The goal is a longitudinal speed of sound of 5.77 km/s, within 0.10 km/s. The candidates are 10 crystals that contain lanthanum. We calculate them one after the other with SevenNet-0, using SevenNet.

The table below shows the mean nearest-neighbour distance for each candidate. These values come from earlier calculations.

```
candidate           mean nearest-neighbour distance (Å)
La3TiAl2O9 (P-3m1)                                2.067
LaAl2BiO6 (P4/mmm)                                2.052
La3Fe4Ir4B6 (Fmm2)                                2.261
CsLaSn2O6 (P4/mmm)                                2.236
Li3LaSeC (P3m1)                                   2.374
CaLaTiAlO6 (F-43m)                                2.065
NaLaSn2O6 (Imm2)                                  2.143
LaZn (CsCl type)                                  3.256
La3YTe4O4 (C2)                                    2.564
LaAl3Hg (I4mm)                                    2.788
```

Earlier results for crystals that contain lanthanum show a pattern. Those with a larger mean nearest-neighbour distance mostly have a lower longitudinal speed of sound. This guides our choice.

Candidate 1 is Li3LaSeC. We get a longitudinal speed of sound of 4.92 km/s. The result is too low, so we go to a smaller mean nearest-neighbour distance. The next candidate is NaLaSn2O6 (mean nearest-neighbour distance 2.143 Å). We get 5.77 km/s. This is the crystal we were looking for.